## Which of the crystals of space group P2_1/m has the wanted band gap

This search goes through 12 crystals of space group P2_1/m to find a band gap of 1.42 eV, within 0.08 eV. We calculate the band gap with GLLB-SC in GPAW for one crystal at a time. A relaxation with rev-vdW-DF2 precedes these calculations and supplies the structures. Each candidate comes with a known mean atomic mass, as listed below:

| candidate | mean atomic mass (u) |
|---|---|
| MoO3 | 35.99 |
| PtSnSe4 | 104.95 |
| Sn2SeS | 87.11 |
| WMoO6 | 46.97 |
| SnPbO2 | 89.48 |
| Mo2SeS3 | 61.18 |
| PdSeO3 | 46.68 |
| SnPb2O3 | 96.85 |
| GeSnSeS | 75.59 |
| GeBiSbTe4 | 130.54 |
| W2SeS3 | 90.47 |
| GeSnTeSe | 99.48 |

To choose among the candidates, the search uses what earlier results show for crystals of space group P2_1/m, namely that a higher mean atomic mass mostly comes with a smaller band gap.

A first calculation for SnPbO2 yields 1.54 eV. Since the value is too high, we choose W2SeS3, with a higher mean atomic mass of 90.47 u. The calculation gives 1.45 eV. So the search ends here, with the crystal it looks for.